The goal is to find the pressure that brings the density of GaCuO2 (R-3m) to 6.452 g/cm³, with a tolerance of 0.030 g/cm³. Each run is a PBEsol calculation in VASP. The available runs cover 0, 5, 10, 15 and 20 GPa, and no other settings.

The calculation at 0 GPa comes out at 6.271 g/cm³.

So far the value is too low. Since pressure raises the density, the next run uses 10 GPa, which gives 6.633 g/cm³.

Fitting a straight line through the last two runs gives about 5.0 GPa for the target. The next run is therefore at 5 GPa, the nearest available setting, and gives 6.459 g/cm³.

This is within the tolerance, so the search ends here.

To keep track, every run mentioned above is listed here in the order in which it was made.

```
pressure (GPa)	density (g/cm³)
0	6.271
10	6.633
5	6.459
```